**Finding a crystal with a given minimum direct gap among crystals that contain gallium**

Which of 13 crystals that contain gallium has a minimum direct gap of 1.4 eV, within 0.1 eV? To find out, we calculate the minimum direct gap with r2SCAN0 in VASP 6.6.1 for one candidate after another. All crystal structures were first relaxed with r2SCAN, and the calculations were then done on those structures.

The table below gives the mean atomic mass of every candidate, which is known beforehand.

```json
[
  {"candidate": "GaIn4N5 (I-4)", "mean atomic mass (u)": 59.9},
  {"candidate": "BaHfGa2O6 (P4/mmm)", "mean atomic mass (u)": 55.1},
  {"candidate": "GaIn4As5 (I-4)", "mean atomic mass (u)": 90.4},
  {"candidate": "GaIn4Sb5 (I-4)", "mean atomic mass (u)": 113.8},
  {"candidate": "AlGa2N3 (Imm2)", "mean atomic mass (u)": 34.7},
  {"candidate": "GaIn4P5 (I-4)", "mean atomic mass (u)": 68.4},
  {"candidate": "AlGa2As3 (P3m1)", "mean atomic mass (u)": 65.2},
  {"candidate": "AlGa2Sb3 (I-4m2)", "mean atomic mass (u)": 88.6},
  {"candidate": "InGaZnO4 (R3m)", "mean atomic mass (u)": 44.8},
  {"candidate": "Ga4SbAs2P (P-42m)", "mean atomic mass (u)": 72.7},
  {"candidate": "GaS (Pnnm)", "mean atomic mass (u)": 50.9},
  {"candidate": "Ga5InN6 (P3m1)", "mean atomic mass (u)": 45.6},
  {"candidate": "AlGa2As3 (I-4m2)", "mean atomic mass (u)": 65.2}
]
```

Earlier results for crystals that contain gallium show that those with a higher mean atomic mass mostly have a smaller minimum direct gap. This guides the choice of the next candidate.

The search begins with AlGa2As3 (P3m1), and the result is 2.5 eV.

Since the result exceeds the target, the next choice is AlGa2Sb3, whose mean atomic mass of 88.6 u is higher. It yields 1.8 eV.

The result lies above the target, so the search moves to a higher mean atomic mass. GaIn4As5, at 90.4 u, gives 1.4 eV.

The search therefore ends with this crystal.